Finding the thickness of a film with (10-10) faces that gives AlInCu2O4 (P-3m1) the wanted mean nearest-neighbour distance

To find out at which thickness of a film with (10-10) faces the mean nearest-neighbour distance of AlInCu2O4 (P-3m1) equals 1.8791 Å within 0.0005 Å, a series of PBEsol runs was made in Quantum ESPRESSO. Runs exist for 5.3, 8, 10.6 and 13.3 Å and for no other settings.

A first calculation at 10.6 Å comes out at 1.8803 Å.

Too high so far. To see which way the value moves, we add a run at 5.3 Å, which gives 1.8680 Å.

The results at 5.3 Å and 10.6 Å bracket the target, so 8 Å is next. It gives 1.8791 Å.

That is within the tolerance, so the search stops here.

All runs mentioned so far are collected below, in the order they were carried out.

| thickness (Å) | mean nearest-neighbour distance (Å) |
|---|---|
| 10.6 | 1.8803 |
| 5.3 | 1.8680 |
| 8 | 1.8791 |